At what share of Cd replaced by Zn does the shear modulus of CdTe (zinc blende) come to 19.52 GPa, within 0.50 GPa? To answer this, we ran calculations with PBEsol in Quantum ESPRESSO 7.5 at a sequence of settings. Only the settings 0, 25, 50, 75 and 100 % were available for runs, and no values between them have been computed.

A first run at 25 % yielded 15.91 GPa.

That was lower than wanted, but one run could not show which way to go, so we probed at 0 % as well and found 14.10 GPa.

From a linear estimate based on the last two runs we expected the target at about 75 %, so we ran at 75 %, the closest setting available, and obtained 20.65 GPa.

Since the results at 25 % and 75 % bracket the target, the next run was placed at 50 %, in between, and gave 18.04 GPa.

With the neighbouring settings 50 % and 75 % bracketing the target of 19.52 GPa but neither result within the tolerance, the search concluded without success. Of the two, 75 % came nearest, at 20.65 GPa. Linear interpolation between them gives an estimate of about 64 %.